In this part we want to find which of 12 crystals of space group Pmm2 that contain platinum has a maximum zone-centre phonon frequency without LO shift of 252.89 cm⁻¹, within 9.00 cm⁻¹. The maximum zone-centre phonon frequency without LO shift is calculated for one candidate at a time with SevenNet-0 in SevenNet 0.13.0. The table below lists the mean atomic mass of each candidate, which we already know.

| candidate | mean atomic mass (u) |
|---|---|
| NiCu5AgPt | 85 |
| Ni7PtSi4 | 60 |
| MnFeCo2Pt4 | 126 |
| CuPtMo2 | 113 |
| AgPtMo2 | 124 |
| FeNi2Pt | 92 |
| Fe2CoNi2Pt3 | 109 |
| NiPtMo2 | 111 |
| Co7PtSi4 | 60 |
| Ni2PdPt | 105 |
| MnCoNiPt | 92 |
| Fe3Co4Ni4Pt | 69 |

Previous results for crystals of space group Pmm2 that contain platinum suggest that the mean atomic mass and the maximum zone-centre phonon frequency without LO shift tend to move in opposite directions: a higher mean atomic mass mostly means a lower maximum zone-centre phonon frequency without LO shift. We let this guide our choice. The first candidate is NiCu5AgPt, and its maximum zone-centre phonon frequency without LO shift comes out as 234.95 cm⁻¹. The value is below the target, so we picked Ni7PtSi4, which has a lower mean atomic mass (60 u). Its result is 420.70 cm⁻¹. The value is above the target, so we picked Fe3Co4Ni4Pt, which has a higher mean atomic mass (69 u). Its result is 249.38 cm⁻¹. This crystal fits the target of 252.89 cm⁻¹, and the search ends after three runs.